Crystals of two elements: which one has the wanted minimum direct gap

The question is which of 9 crystals of two elements has a minimum direct gap of 4.55 eV, within 0.20 eV. The minimum direct gap is calculated with optB88-vdW in CP2K, one candidate at a time. Before these calculations, all structures had been relaxed with r2SCAN+D3(BJ). The mean atomic mass is already known for each candidate. It is listed below.

| candidate | structure | mean atomic mass (u) |
|---|---|---|
| InSe | R3m | 96.90 |
| ZrO2 | R-3m | 41.07 |
| InSe | P-6m2 | 96.90 |
| BiI | C2/m | 167.94 |
| ZrS2 | R-3m | 51.78 |
| HgBr | I4/mmm | 140.25 |
| NbF5 | I4/m | 31.32 |
| NbCl5 | I4/m | 45.03 |
| NbBr5 | I4/m | 82.07 |

Earlier results for crystals of two elements show a trend. Those with a higher mean atomic mass mostly have a smaller minimum direct gap. This trend guides the choice of candidates.

For InSe (R3m), the first candidate, the minimum direct gap is 0.32 eV. This is too low. So a crystal with a lower mean atomic mass is next: ZrO2, with 41.07 u. It gives 4.24 eV. By a straight line through the last two results, the target lies near a mean atomic mass of 36.65 u. The next candidate is NbF5, with 31.32 u. It gives 4.61 eV. This crystal is the one that was searched for.